### Candidates for a given formation energy from crystals of space group Cmmm

This search covers 11 crystals of space group Cmmm. The target is a formation energy of −1.7863 eV/atom, within 0.0800 eV/atom. PBEsol calculations in Quantum ESPRESSO 7.5 are run for one candidate at a time.

For every candidate, the mean atomic mass is known in advance. It is listed below.

```
candidate    mean atomic mass (u)
InTl2Cl3                    105.0
KAl2TlCl8                    48.4
Zr2HfN3                      67.2
TaVSe2O2                     70.3
Ba3Ti2PbO9                   57.3
TaW4Mo3                     150.5
TaVO4                        49.3
HfSn2Pb3O9                   78.8
Al6NiRh2Ru3                  60.8
K2PtI2Br2                    98.1
ScTaO4                       48.3
```

The choice of candidates follows a trend seen in earlier results for crystals of space group Cmmm. In these, a higher mean atomic mass usually comes with a higher formation energy.

We start with ScTaO4. The calculation gives −3.2386 eV/atom. Too low, so we move to a higher mean atomic mass. The candidate is K2PtI2Br2, at 98.1 u. The calculation yields −1.1467 eV/atom. A straight line through the last two results puts the target at a mean atomic mass of about 82.9 u. Of the crystals left, HfSn2Pb3O9 comes nearest with 78.8 u, and it gives −1.8004 eV/atom. The tolerance is met by this crystal. The search took three runs in total.